The biaxial strain in the (001) plane at which the density of Y3GeN3O2 (Fmm2) attains 5.996 g/cm³, to within 0.009 g/cm³, is to be determined. For this purpose, calculations are carried out with r2SCAN using VASP 6.6.1. The settings open to calculation are restricted to -0.75, 0, +0.75 and +1.5 %.

A first calculation is made at 0 %, giving 6.056 g/cm³. Because the current result is too high and stretching a crystal usually lowers its density, the search proceeds to +1.5 %. The value found there is 5.933 g/cm³. A linear estimate from the last two runs places the target at about +0.73 %. The run is therefore made at +0.75 %, the nearest available setting, and yields 5.994 g/cm³. This value lies within the tolerance of the target, so the search is concluded after three runs.